Which biaxial strain in the (001) plane gives TiSiN2O (P2_1) a minimum direct gap of 2.28 eV, within 0.01 eV? Runs with PW91 in SIESTA 5.4.2 settle the question. Before these calculations, the structures had been relaxed with r2SCAN. Calculations are available only at the following settings: 0, +1.5, +3 and +4.5 %.

The search begins at 0 %, with a result of 2.46 eV.
A value that is too high at an extreme setting leaves one direction open. The search moves to +1.5 %, which gives 2.40 eV.
By a linear estimate, the target lies at about +4.5 %. The next run uses the nearest available setting, +4.5 %, and gives 2.28 eV.
The target of 2.28 eV is thus met within the tolerance, and the search stops here.